Which of 8 crystals with the fluorite structure that contain silicon has a minimum optical phonon frequency of 294 cm⁻¹, within 3 cm⁻¹? We calculate the minimum optical phonon frequency for one candidate at a time, with PET-OMat-S in UPET. Earlier work gives us the mean nearest-neighbour distance for all candidates. The table collects them.

| candidate | mean nearest-neighbour distance (Å) |
|---|---|
| NiSi2 | 2.35 |
| CoSi2 | 2.32 |
| PtSi2 | 2.53 |
| PdSi2 | 2.51 |
| RuSi2 | 2.46 |
| SiGe2 | 2.67 |
| TiSi2 | 2.57 |
| CrSi2 | 2.44 |

Earlier data on crystals with the fluorite structure that contain silicon show a trend. Those with a larger mean nearest-neighbour distance mostly have a lower minimum optical phonon frequency. We let this trend guide the search.

PdSi2 goes first. It gives 236 cm⁻¹. Too low. NiSi2 has a smaller mean nearest-neighbour distance, 2.35 Å. Its result is 293 cm⁻¹. So this crystal is the one we want. The search ends.